The mean nearest-neighbour distance of CaSi2 (R-3m) depends on the thickness of a film with (10-11) faces. We look for the thickness of a film with (10-11) faces at which it equals 2.632 Å, within 0.001 Å. All runs use revPBE in SIESTA. Runs are possible only at the settings 9.7, 12.9, 16.1 and 19.4 Å.

The first run is at 9.7 Å. It gives 2.627 Å. A first result below the target at the outermost setting leaves only one direction open. The search therefore turns to 12.9 Å and finds 2.630 Å. That step was in the right direction, but too short. The next run is at 16.1 Å. It yields 2.632 Å. The tolerance is met. The search took three runs.